# A target strain normal to the plane for Li2CN2 (I4/mmm): search over the biaxial strain in the (001) plane

The task is set for Li2CN2 (I4/mmm). At which biaxial strain in the (001) plane does its strain normal to the plane come to 0.6 %, within 0.1 %? Calculations with PET-OMat-S in UPET 0.3.1 are used to answer this. Calculations can be carried out at -1, -0.5, +0.5 and +1 %, and at no other settings.

At +0.5 %, a first value of −0.3 % is obtained.

The present value is too low. The side to search is set by a known relation: a crystal that is stretched in a plane usually gets thinner across it. Accordingly −0.5 % is used. It yields 0.3 %.

From a linear estimate, the target is expected near −1.00 %. So −1 % is used, as the closest setting. The result is 0.6 %.

The result is close enough to 0.6 %, and the search is complete.